The question here is the strain along [100] under uniaxial stress at which the minimum optical phonon frequency of YSc2N3 (Immm) comes to 167.8 cm⁻¹, within 2.0 cm⁻¹. It is answered by calculations with PBEsol in SIESTA 5.4.2. Calculations can be done at -0.5, 0, +0.5 and +1 % and at no other setting.

The first value, obtained at +0.5 %, is 141.2 cm⁻¹. The value is too low. Since a single run does not show the direction, a second one follows at -0.5 % and gives 168.1 cm⁻¹. The result lies close enough to 167.8 cm⁻¹, so the search stops after two runs. Interpolation between the runs places an exact value of 167.8 cm⁻¹ at about -0.489 %.